A crystal with a chosen lattice parameter c among crystals of the WC type

The question is which of 10 crystals of the WC type has a lattice parameter c of 2.8893 Å, to within 0.0600 Å. We answer it with SevenNet-l3i5 calculations in SevenNet, one candidate at a time.

The table collects the mean atomic mass of the candidates, which we know before starting.

| candidate | mean atomic mass (u) |
|---|---|
| CrC | 32 |
| RuSi | 65 |
| WC | 98 |
| FeNi | 57 |
| CoPd | 83 |
| CoCu | 61 |
| AlRu | 64 |
| NiPd | 83 |
| NbC | 52 |
| TiN | 31 |

We rely on earlier results for crystals of the WC type, in which a higher mean atomic mass mostly accompanies a larger lattice parameter c, to select among the candidates. Starting with AlRu, we find a lattice parameter c of 3.9163 Å. To bring the value down, we select TiN, whose mean atomic mass of 31 u is lower, and obtain 2.7430 Å. The straight line through the last two results meets the target at a mean atomic mass of about 35 u, so CrC, with 32 u, comes next. It gives 2.6245 Å. The result for CrC moves away from the target, against the rule of thumb, so mean atomic mass alone does not determine the outcome. We continue the search. Since the result is too low, the next candidate has a higher mean atomic mass. For FeNi (57 u), we obtain 4.1186 Å. This is too high, so we turn to a crystal with a lower mean atomic mass: NbC, with 52 u, gives 2.9099 Å. We reach the target with NbC, at 2.9099 Å, after five runs in total.